For SiGe3 (P3m1), the task is to tune the biaxial strain in the (0001) plane until the maximum zone-centre phonon frequency without LO shift is 406 cm⁻¹ to within 1 cm⁻¹. The calculations were done with LDA in CP2K. For reference, the setup only allows runs at -1.5, -0.75, 0, +0.75 and +1.5 %.

At -0.75 %, the first calculation comes out at 410 cm⁻¹. Too high. With only one point it isn't clear which way to move, so I tried +0.75 % next and got 403 cm⁻¹. From the last two runs, a linear estimate gives about +0.11 %. The next run is at 0 %, the closest setting available, and it gives 406 cm⁻¹. This one is inside the tolerance, which ends the search.

All of the runs mentioned so far are collected here, oldest first:

```
strain (%)	max. phonon at Γ, no LO shift (cm⁻¹)
-0.75	410
0.75	403
0	406
```